This memo describes a search among 15 crystals that contain iridium for a crystal whose maximum zone-centre phonon frequency without LO shift is 180.39 cm⁻¹, within 10.00 cm⁻¹. Each candidate is calculated in turn with PET-OMAD-S in UPET 0.3.1.

For each candidate, the mean atomic mass is already known and is given in the following table.

\begin{tabular}{lr}
\hline
candidate & mean atomic mass (u) \\
\hline
Cu2Ir (P-3m1) & 106 \\
CuIr (P-1) & 128 \\
AuIrGe2 (Pmn2\_1) & 134 \\
LiAl2Ir (Heusler) & 63 \\
LuYIr6B4 (P6/mmm) & 122 \\
PtIrSiGe (Pm) & 122 \\
Ag6RhIr (P-6m2) & 118 \\
Mg3Ir (P6\_3/mmc) & 66 \\
CuIr (CsCl type) & 128 \\
LaIr2 (cubic Laves) & 174 \\
NbIr6Mo (P-6m2) & 168 \\
AuIr (CsCl type) & 195 \\
NiIr11 (P-6m2) & 181 \\
Al7Cu3Ir2Ru2 (P4mm) & 69 \\
PtIrSi2 (Pmn2\_1) & 111 \\
\hline
\end{tabular}

Since earlier results for crystals that contain iridium mostly pair a higher mean atomic mass with a lower maximum zone-centre phonon frequency without LO shift, the mean atomic mass of each candidate serves as a guide to its maximum zone-centre phonon frequency without LO shift. We start with NbIr6Mo, which gives 242.23 cm⁻¹. That is too high. A candidate with a higher mean atomic mass is needed, so AuIr (195 u) comes next and gives 177.44 cm⁻¹. This crystal meets the requirement, and the search ends here.